At what strain along [0001] under uniaxial stress does Al2B3N5 (R3m) have a mean nearest-neighbour distance of 1.6191 Å, within 0.0020 Å? This is determined by calculation, using SevenNet-0 in SevenNet. For this study, calculations are possible at -1.5, 0, +1.5 and +3 % and at no other setting.

The first run, at 0 %, gives 1.6316 Å.

With the current result too high, the search moves to -1.5 %, because stretching a crystal usually moves its atoms apart. The new value is 1.6204 Å.

This meets the target of 1.6191 Å within tolerance. The search is complete after two runs.